## A search for a given change in volume per atom among point defects in crystals that contain selenium

We search 12 point defects in crystals that contain selenium for a change in volume per atom of −0.49 %, within 0.10 %, using PBE+D3(BJ) calculations in GPAW, one candidate after another. Known from earlier calculations, the distance to the site's neighbours of each candidate is given in the following table.

```
candidate,crystal structure,defect,mean distance to neighbours (Å)
W3SeS5,Cm,"Ta-doped, cell of 27 atoms",2.4643
V2SeS3,P3m1,8.33% Br,2.5415
NbWSe4,P-3m1,"P-doped, cell of 36 atoms",2.4360
Ga4TeSe3,P3m1,"S-doped, cell of 32 atoms",2.4074
NbWTe2Se2,P-6m2,"Sb-doped, cell of 24 atoms",2.9539
Ga4SeS3,P3m1,"I-doped, cell of 32 atoms",2.8207
Ga2TeSe,P6_3mc,"Sb-doped, cell of 32 atoms",2.6128
InSe,P6_3/mmc,6.25% Pb,2.8538
Mo4Se3S5,P3m1,"Bi-doped, cell of 36 atoms",2.8844
Ga3InTeSe3,P3m1,"Ge-doped, cell of 32 atoms",2.6258
WMoSeS3,Pm,"Br-doped, cell of 24 atoms",2.6296
GaSe,P6_3/mmc,"Br-doped, +2.4% biaxial strain in the (0001) plane, cell of 32 atoms",2.6778
```

To pick the next candidate, we use a trend seen in earlier results for point defects in crystals that contain selenium: a larger distance to the site's neighbours mostly comes with a larger change in volume per atom.

The search begins with Bi-doped Mo4Se3S5, whose change in volume per atom is 1.20 %. Since the result is too high, we pick a crystal with a smaller distance to the site's neighbours, namely Ge-doped Ga3InTeSe3 (2.6258 Å), and get −0.80 %. The last two results, joined by a straight line, point to a distance to the site's neighbours of about 2.6659 Å. Of those left, Br-doped GaSe with 2.6778 Å is nearest. It yields −0.47 %. This crystal matches the target of −0.49 % within the tolerance, so it is the one we were looking for.